I want to find the biaxial strain in the (010) plane at which the density of Hf3C2N (C2/m) reaches 13.095 g/cm³, within 0.030 g/cm³, using PBEsol calculations in VASP. My runs have to be done at one of 0, +0.75, +1.5 and +2.25 %.

The first run, at 0 %, gives 13.300 g/cm³. The current value is too high, and stretching a crystal usually lowers its density. That points me to +1.5 %, which came out at 13.003 g/cm³. By a straight line through the last two results, the target lies at about +1.04 %. I ran the nearest setting, +0.75 %, and got 13.151 g/cm³. I have to stop without a match. The target of 13.095 g/cm³ falls between the results for +0.75 % and +1.5 %, and no setting lies between those two. Neither result is close enough. +0.75 % comes nearest, at 13.151 g/cm³. Interpolating linearly, the target would be reached at about +1.03 %.

All runs from this entry, in the order I carried them out, are in the table below.

```
strain (%)  density (g/cm³)
0                    13.300
1.5                  13.003
0.75                 13.151
```